Adjusting the biaxial strain in the (100) plane to reach a target volume per atom in CuAg2Sn (P2_1/m)

At which biaxial strain in the (100) plane does the volume per atom of CuAg2Sn (P2_1/m) reach 16.615 Å³? We allow a tolerance of 0.020 Å³ and find the answer with LDA calculations in CP2K. We cannot choose any setting we like here. The only ones we can run are 0, +1.5, +3 and +4.5 %.

We begin at 0 %. This first run gives 16.432 Å³.
At this point the result is too low. Here a basic fact helps us: stretching a crystal usually gives it more volume. Following it, we choose +1.5 % for the next run and obtain 16.611 Å³.
This is close enough to the target of 16.615 Å³, so the search ends after two runs.